The aim is to find the biaxial strain in its plane at which SbAsTe2S (single layer) has an ionisation energy of 5.005 eV to within 0.020 eV, using PBE in Quantum ESPRESSO. We can carry out calculations at -1, 0, +1 and +2 %, and at no other settings.

At 0 % the result is 4.952 eV. That is too low, and one run does not show which way to go, so we tried +1 % next, which gives 5.042 eV. The search ends without a match. The results for 0 % and +1 %, which are neighbours, bracket 5.005 eV, yet both fall outside the tolerance. +1 % comes closest with 5.042 eV. Linear interpolation puts the target at about +0.6 %.